### On the biaxial strain in the (0001) plane at which Zr2Hf2TiN5 (R-3m) attains a set volume per atom

For Zr2Hf2TiN5 (R-3m), the biaxial strain in the (0001) plane is varied until the volume per atom equals 11.57 Å³ within 0.01 Å³. All runs use SevenNet-l3i5 in SevenNet. Runs are restricted to the settings -1, -0.5, 0, +0.5 and +1 %.

The first run is made at +0.5 %. Result: 11.63 Å³.

So far the result is too high. It is known that stretching a crystal usually gives it more volume. The next setting was therefore -0.5 %, which gave 11.50 Å³.

A straight line through the last two runs reaches the target at about +0.04 %. The nearest available setting, 0 %, gives 11.57 Å³.

The target is reached within the tolerance, and the search is stopped.